Sought here is the pressure at which Hf3Nb2WN6 (Cmmm) attains a lattice parameter a of 4.348 Å, within 0.005 Å, as calculated with PET-MAD-S 1.6 in UPET. Runs are restricted to 0, 5, 10 and 20 GPa, and no intermediate settings can be computed.

At 5 GPa, the first run gives 4.417 Å.

Because pressure usually shortens the lattice parameters, a value that is too high calls for a move toward 20 GPa. The run there gives 4.349 Å.

That is close enough to 4.348 Å, so the search stops after two runs.